Which of 15 crystals of four elements has a minimum direct gap of 3.393 eV, within 0.100 eV? The minimum direct gap is calculated with PBE in VASP 6.6.1, one candidate at a time. The formation energy of each candidate, known from earlier calculations, is listed below.

```
candidate	formation energy (eV/atom)
CsLaAl2As2 (Pm)	-0.4980
Al2In5As3P4 (R3m)	-0.2895
K2Ca2BiAs (P4mm)	-0.7682
SnPb4Te2Se3 (R3m)	-0.4694
Ba2YCu5S6 (C2/m)	-1.1045
Sr2NbGaO6 (Fm-3m)	-2.7073
Mg2ZnCdSe4 (Pm)	-0.9487
NaMn2InSe4 (I-42m)	-0.6315
ScInCdO4 (Imma)	-2.1276
NaSbSeS (R3m)	-0.6411
SrHf2PbO6 (P4mm)	-2.9720
Ba2SrHf3O9 (P-3m1)	-3.3770
Li2TaPO6 (P4/m)	-2.1647
LuScAlN3 (I4mm)	-1.4999
Y3Sc2GaN6 (P4mm)	-1.4088
```

The choice is guided by earlier results for crystals of four elements, in which a higher formation energy mostly coincides with a smaller minimum direct gap.

1. Starting with LuScAlN3, the result is 0.547 eV.
2. Below the target, the search moves to a lower formation energy and takes Ba2SrHf3O9 (-3.3770 eV/atom). This gives 3.827 eV.
3. A straight line through the last two results puts the target at a formation energy of about -3.1286 eV/atom. Of the remaining candidates, SrHf2PbO6 comes nearest (-2.9720 eV/atom) and gives 3.459 eV.

This crystal meets the target of 3.393 eV within the tolerance, and the search stops.